The target is a change in volume per atom of -3.6 % for ScZnAlC2 (P-4m2), within 0.2 %. The setting to vary is the pressure. Each run uses PBE in VASP 6.6.1. Only the following settings can be computed: 1.5, 3, 4.5 and 6 GPa.

We start at 3 GPa. The result is -2.4 %. The result exceeds the target. We need a second point to see the trend. At 1.5 GPa, the value is -1.3 %. Draw a straight line through the last two points. It meets the target near 4.6 GPa. At 4.5 GPa, the closest setting, we get -3.6 %. This is close enough. The search is complete after three runs.